To find a crystal among 11 crystals of four elements whose effective hole mass equals 2.1 mₑ within 0.1 mₑ, we calculated the effective hole mass candidate by candidate using GLLB-SC in GPAW 26.7.0. Structural relaxation had been carried out separately with HSE06 before the properties were computed.

The table below lists the minimum direct gap of each candidate, as known from earlier calculations.

<table>
<tr><th>candidate</th><th>structure</th><th>minimum direct gap (eV)</th></tr>
<tr><td>Mg2ZnCdTe4</td><td>Cm</td><td>2.45</td></tr>
<tr><td>Li8SnPbO8</td><td>Amm2</td><td>4.13</td></tr>
<tr><td>Mg2SiSnAs4</td><td>I-4</td><td>2.18</td></tr>
<tr><td>ZnSnAsP</td><td>I2_12_12_1</td><td>0.87</td></tr>
<tr><td>MgPb2SeS2</td><td>P-3m1</td><td>1.55</td></tr>
<tr><td>MgZnPbSe3</td><td>P3m1</td><td>2.57</td></tr>
<tr><td>ZnHgPbSe3</td><td>P3m1</td><td>1.44</td></tr>
<tr><td>MgCd2HgSe4</td><td>I-42m</td><td>1.64</td></tr>
<tr><td>ZnCdPbSe3</td><td>P3m1</td><td>2.21</td></tr>
<tr><td>ZnSnPbSe3</td><td>P3m1</td><td>2.04</td></tr>
<tr><td>GaCd2CuS4</td><td>I-42m</td><td>2.03</td></tr>
</table>

The choice of candidates was guided by earlier results for crystals of four elements, in which a larger minimum direct gap mostly goes together with a larger effective hole mass.

The first candidate, MgPb2SeS2, gives an effective hole mass of 0.3 mₑ. As the value lies below the target, the search continued with Li8SnPbO8, which has a larger minimum direct gap of 4.13 eV and gives 2.1 mₑ. This crystal is therefore the one sought, and the search ended after two runs.